Our question is simple to state: what strain along [111] under uniaxial stress brings the volume per atom of CaF2 (fluorite) to 13.230 Å³, to within 0.004 Å³? Calculations with PBEsol in the unnamed code will tell us. Runs are available at -1, -0.5, 0, +0.5 and +1 % and at no other settings.

We start at 0 % and get 13.273 Å³. It helps to recall that stretching a crystal usually gives it more volume. With the value too high, this points us toward -1 %, which gives 13.228 Å³. That is within the tolerance, and no further runs are needed.